Which of the films with (010) faces meets a net spin moment per atom target

The search covers 12 films with (010) faces. Sought: a net spin moment per atom of 0.85 μB within 0.07 μB, calculated with PBEsol in VASP, one candidate per run. Earlier calculations give the following density of states near the Fermi level for the candidates.

| candidate | crystal structure | film | DOS within 0.2 eV of the Fermi level (states/eV per atom) |
|---|---|---|---|
| Fe5CoNi2(010) | Cmm2 | 7.7 Å | 1.04 |
| Fe2Co2NiPt(010) | Amm2 | 7.3 Å | 1.06 |
| FeMo(010) | Cmme | 4.2 Å | 1.10 |
| Fe3CoNiPd(010) | Amm2 | 5.5 Å | 1.12 |
| NiCu2Pt(010) | Cm | 7.9 Å | 0.95 |
| TiRuO4(010) | Cmmm | 9.9 Å | 0.54 |
| Fe3NiSi2(010) | Amm2 | 3.9 Å | 0.66 |
| FeCoB2(010) | Pmc2_1 | 3.9 Å | 0.93 |
| SrFeCuO3(010) | Amm2 | 3.9 Å | 0.31 |
| HfVO4(010) | Cmmm | 9.9 Å | 0.37 |
| Co2CuAg(010) | Cm | 7.7 Å | 1.01 |
| Mn2AsP(010) | Pmc2_1 | 17.7 Å | 0.60 |

Among films with (010) faces, those with a higher density of states near the Fermi level have mostly had a larger net spin moment per atom in earlier results. The choice follows this trend.

For NiCu2Pt(010), calculated first, the result is 0.15 μB. Since the value is below the target, Fe3CoNiPd(010) follows, with its higher density of states near the Fermi level of 1.12 states/eV per atom. It gives 1.92 μB. The last two results, joined by a straight line, place the target near a density of states near the Fermi level of 1.02 states/eV per atom. Of the remaining candidates, Co2CuAg(010) (1.01 states/eV per atom) is closest. Result 0.83 μB. This crystal meets the target within tolerance, found after three runs. End of search.